The question is at which strain along [0001] under uniaxial stress the band gap of SiSnC2 (P6_3mc) reaches 1.769 eV, within 0.005 eV. I answered it with G0W0@PBE calculations in VASP. Before these calculations, the structures had been relaxed with PBE. Only -1.5, -1, -0.5 and 0 % are available as settings for the runs.

A first calculation at -1.5 % returns 1.804 eV. The opening run was at the limit of the settings and gave too high a value. All other settings are therefore on the same side, and -1 % came next. It returned 1.772 eV. With this result inside the tolerance, the search is complete after two runs.